For 10 crystals that contain strontium, the aim was to find one with an effective electron mass of 0.837 mₑ, within 0.020 mₑ. The effective electron mass was obtained one candidate at a time, with PBEsol in ABINIT. Listed below is the band gap of each candidate, taken from earlier calculations.

| candidate | structure | band gap (eV) |
|---|---|---|
| Sr3Hf2O7 | I4/mmm | 3.61 |
| Sr2TiPbO6 | P4mm | 0.76 |
| SrTiO3 | I4/mcm | 1.99 |
| Ba2SrP2O8 | R-3m | 5.48 |
| BaSrZrTiO6 | Pmm2 | 2.34 |
| SrTiO3 | Imma | 1.98 |
| BaSrZr2O6 | I-42m | 3.54 |
| Sr2HfTiO6 | P4/mcc | 2.71 |
| BaSrTiSnO6 | I-4 | 3.04 |
| Sr2PbO4 | I4/mmm | 1.41 |

The candidates were chosen with the help of earlier results for crystals that contain strontium, in which a larger band gap mostly goes together with a larger effective electron mass.

The first candidate taken was Sr2TiPbO6, and its effective electron mass came out as 0.306 mₑ. Too low a result was obtained, and the next candidate, Sr3Hf2O7, was picked for its larger band gap of 3.61 eV. Its result is 0.488 mₑ. Too low, so the search moved to a larger band gap, choosing Ba2SrP2O8 at 5.48 eV. It gave 0.838 mₑ. This agrees with the target of 0.837 mₑ within the tolerance, and the search was concluded with this crystal. In total, three runs were made.